# Searching crystals of three elements for a target density

I searched 10 crystals of three elements for a density of 4.603 g/cm³, allowing 0.100 g/cm³ either way, calculating one candidate at a time with PBE in GPAW.

Here are the candidates with their mean atomic mass, which I had before the search.

| candidate | structure | mean atomic mass (u) |
|---|---|---|
| HfV2O6 | C222 | 41.82 |
| Li2MnSn | Heusler | 46.88 |
| Ru2SiAs | Heusler | 76.29 |
| Be2TeSe | Cm | 56.15 |
| KCdF3 | cubic perovskite | 41.70 |
| Ti6GaSb | P-6m2 | 59.84 |
| TiWO4 | Cmmm | 49.28 |
| Ga4As3P | Amm2 | 66.83 |
| SrZrTe3 | P6_3/mmc | 112.33 |
| ZnHgSe2 | P3m1 | 105.98 |

I chose candidates using a trend from earlier results for crystals of three elements. Within this group, a higher mean atomic mass is mostly accompanied by a higher density. I started with Ti6GaSb, whose density came out as 5.803 g/cm³. The value lies above the target, so I went on to HfV2O6, whose mean atomic mass is lower (41.82 u). It gave 3.327 g/cm³. A straight line through the last two results puts the target at a mean atomic mass of about 51.11 u. Of the candidates left, TiWO4 comes nearest with 49.28 u, and it gave 7.395 g/cm³. That is too high, so I moved to a crystal with a lower mean atomic mass: Li2MnSn, at 46.88 u. It gave 4.676 g/cm³. That matches the target of 4.603 g/cm³ within the tolerance, which makes this crystal the one sought. The search took four runs.